# Selecting one of the films that contain aluminium by its band gap

The question is which of the 14 films that contain aluminium reaches a band gap of 3.31 eV within 0.10 eV. Each candidate gets its own calculation with PBE in Quantum ESPRESSO.

The candidates and their mean nearest-neighbour distances from earlier calculations are listed in the table.

```
candidate          crystal structure                     film  mean nearest-neighbour distance (Å)
Al2Ni(001)                      Immm                    8.0 Å                                2.571
Al2In2AsP3(11-20)                  –   8 Å, As at the surface                                2.415
AlInCu2Se4(11-20)              P-3m1                    5.9 Å                                2.408
TiTaAlC(11-20)                   R3m                    4.6 Å                                2.243
AlGa4P5(100)                    Imm2                    7.8 Å                                2.355
AlN(0001)                   P6_3/mmc                    6.3 Å                                1.916
Al2Ru(100)                    I4/mmm                    4.7 Å                                2.582
Al2PN(11-20)                     R3m                    5.2 Å                                1.979
AlCoNi3Pt(100)                     –  13 Å, Al at the surface                                2.500
AlP(110)                 zinc blende                    5.8 Å                                2.354
Sc3Al2N5(010)                   Immm                    6.6 Å                                2.118
Al2O3(11-20)                     R3m                    9.1 Å                                1.813
TiAl4(001)                      C2/m                   10.2 Å                                2.718
LaAl4(100)                    I4/mmm                    8.7 Å                                2.778
```

Earlier results for films that contain aluminium show that a larger mean nearest-neighbour distance mostly goes with a smaller band gap. This guides the choice among the candidates.

1. Al2PN(11-20) goes first and gives 0.85 eV.
2. The value is too low. So the next pick is Al2O3(11-20), whose mean nearest-neighbour distance is smaller, at 1.813 Å. It gives 3.26 eV.

Its value meets the target of 3.31 eV. This is the crystal that was looked for.